For HfSiC2 (R3m), the thickness of a film with (11-20) faces is varied until the surface energy comes to 1.32 J/m², within 0.02 J/m². The calculations use MACE-MPA-0+D3(BJ) in MACE. The choice of setting is restricted to 5, 6.6, 8.3 and 9.9 Å.

The search begins at 6.6 Å, which gives 1.42 J/m².
The value is too high, and a single point gives no direction. A second run at 9.9 Å gives 1.16 J/m².
The target lies between the results at 6.6 Å and 9.9 Å, so the next run is at 8.3 Å. It gives 1.33 J/m².
This matches the target within tolerance. Three runs in total.